The aim is a density of 8.847 g/cm³ for Zr2HfNb2N5 (R3m), within 0.010 g/cm³, and the setting to vary is the biaxial strain in the (0001) plane. Each run is an r2SCAN calculation in VASP. I can only run the calculation at -1.6, -0.8, 0, +0.8 and +1.6 %, so I will restrict the search to these settings.

To start, I take 0 % and get 8.985 g/cm³.

So far the result is too high, and I know that stretching a crystal usually lowers its density. That points me to +1.6 %. It gives 8.846 g/cm³.

That meets the target 8.847 g/cm³ within the tolerance, and I stop.

Interpolating between the runs, I would expect exactly 8.847 g/cm³ at about +1.588 %.